The aim is to find, among 10 crystals of space group Fm-3m that contain fluorine, one with a minimum direct gap of 3.956 eV ± 0.200 eV. Candidates are calculated one by one with r2SCAN in the unnamed plane-wave code.

For each candidate, the formation energy from earlier calculations is shown in the table.

```
candidate  formation energy (eV/atom)
K2SiF6                        -3.4171
GeF3                          -2.3971
Cs2LiLaF6                     -3.5399
SnF3                          -2.5693
Cs2SiF6                       -3.4323
PbF3                          -2.2775
SrGeF6                        -3.2987
K2NaAlF6                      -3.4731
Cs2GeF6                       -3.0187
Cs2YAgF6                      -3.2246
```

Earlier results for crystals of space group Fm-3m that contain fluorine show that those with a higher formation energy mostly have a smaller minimum direct gap. This guides the choice.

First candidate: Cs2LiLaF6. Result: 7.415 eV.

Too high. Next is SnF3, whose formation energy is higher at -2.5693 eV/atom. The result is 3.908 eV.

That is within the tolerance, so this crystal is the one sought. The search took two runs.